For AgBi2S3Br (P2_1/m), the strain along [100] under uniaxial stress giving a transverse strain of −0.5 %, within 0.1 %, is located through PBEsol calculations in GPAW. Runs are possible only at -2.4, -1.2, +1.2 and +2.4 %.

Run 1 is at −1.2 %: 0.4 %.

A crystal that is stretched in one direction usually shrinks across it. As the value is too high, +2.4 % is the next setting to try. It gives −0.8 %.

A straight line through the last two runs reaches the target near +1.5 %. The nearest available setting, +1.2 %, gives −0.4 %.

With this result inside the tolerance, the search ends. It took three runs.